Finding a crystal with a chosen degree of spin polarisation near the Fermi level among crystals of two elements

We search 10 crystals of two elements for a degree of spin polarisation near the Fermi level of 29.65 %, within 2.00 %, calculating one candidate at a time with PW91 in FLEUR. Before these calculations, we relax the crystal structures with a different method, LDA.

Here is the mean atomic mass for all the candidates, known before we begin:

| candidate | mean atomic mass (u) |
|---|---|
| Co2W (CdI2 type) | 101 |
| Fe2Pd3 (R-3m) | 86 |
| MnGa (P4/mmm) | 62 |
| VO2 (fluorite) | 28 |
| NiPt2 (fluorite) | 150 |
| CoRh (CsCl type) | 81 |
| CoRh (Cmmm) | 81 |
| FeNi4 (Immm) | 58 |
| CoRh (R-3m) | 81 |
| FePt (P4/mmm) | 125 |

If we look at earlier results for crystals of two elements, a higher mean atomic mass mostly comes with a lower degree of spin polarisation near the Fermi level. We choose the next candidate with that in mind. First up is NiPt2. It comes out at 24.76 %. Since we're below the target, we try Co2W, with its lower mean atomic mass of 101 u. It gives 39.78 %. A straight line through the last two results aims at a mean atomic mass near 134 u. So we run FePt, whose mean atomic mass of 125 u is the closest left, and get 29.03 %. This crystal meets 29.65 %, and we need to look no further.